### Finding the biaxial strain in the (0001) plane that gives SiGe3 (P3m1) a chosen volume per atom

Aim: find the biaxial strain in the (0001) plane at which SiGe3 (P3m1) has a volume per atom of 23.578 Å³, within 0.070 Å³. Method: MACE-MPA-0, run in MACE. The choice is restricted to -1.2, 0, +1.2 and +2.4 %.

Starting at 0 %, the value comes out at 22.692 Å³. So far the result is too low. It is known that stretching a crystal usually gives it more volume. The search therefore moves to +2.4 %, which gives 23.569 Å³. This is close enough, and the search ends.